**Search among crystals of space group Cmcm for a target effective hole mass**

Among 11 crystals of space group Cmcm, we looked for an effective hole mass of 1.52 mₑ to within 0.06 mₑ, calculating one candidate at a time with PBE in GPAW. The minimum direct gap of each candidate was already known from earlier calculations and is listed below.

```
candidate  minimum direct gap (eV)
MgMn2Se3                     0.551
K2AgSb                       1.384
K2CuSb                       1.289
Si                           0.596
K2CuAs                       1.132
Y2ZrO5                       4.492
La3NbO7                      3.102
SrLuCuS3                     1.524
SrScCuS3                     1.126
Hf3N2O3                      3.416
BaCdSeO                      1.052
```

Earlier results for crystals of space group Cmcm showed that those with a larger minimum direct gap mostly have a larger effective hole mass. This guided the choice of candidates.

The search began with SrScCuS3. Its effective hole mass was 0.58 mₑ. Too low. The next candidate, La3NbO7, had a larger minimum direct gap of 3.102 eV and came out at 2.22 mₑ. This was too high, so a crystal with a smaller minimum direct gap came next: SrLuCuS3, whose minimum direct gap is 1.524 eV. It gave 0.62 mₑ. After three runs, the search was stopped. The earlier results and the search rule pointed to a minimum direct gap between 1.524 eV and 3.102 eV for a target of 1.52 mₑ. No untried candidate lay in that interval, and the nearest value found was 2.22 mₑ, for La3NbO7.